The aim is to locate the pressure for which the volume per atom of TiAl (P4/mmm) comes to 15.389 Å³ within 0.050 Å³, using PET-OMAD-S in UPET. The calculations can only be done at 0, 2, 4, 6 and 8 GPa, not at values in between.

The first run, at 2 GPa, gives 15.491 Å³. Because pressure lowers the volume per atom, a result that is too high points toward 6 GPa. Running that setting gives 15.000 Å³.

With the target bracketed by 2 GPa and 6 GPa, a run at 4 GPa between them comes out at 15.236 Å³. The target of 15.389 Å³ lies between the results for 2 GPa and 4 GPa, which are neighbouring settings, but neither result is within the tolerance. The closest is 2 GPa at 15.491 Å³, and a straight line between the two results would reach the target at about 2.8 GPa.